The task was to set the share of Ir replaced by Co so that IrSi (Pnma) had a lattice parameter a of 5.487 Å, within 0.010 Å. Calculations with PBEsol in VASP 6.6.1 answered it. The available settings were 0, 25, 50 and 100 %. No others could be used.

First we tried 100 %. That gave 5.280 Å. The first run had used the setting at one end of the range. Its result was too low. Only settings on one side were left. The next was 50 %. It gave 5.429 Å.

The linear estimate from the last two runs was about 31 %. The nearest setting we could use was 25 %. There the value was 5.489 Å. The result was close enough to the target of 5.487 Å. The search ended after three runs.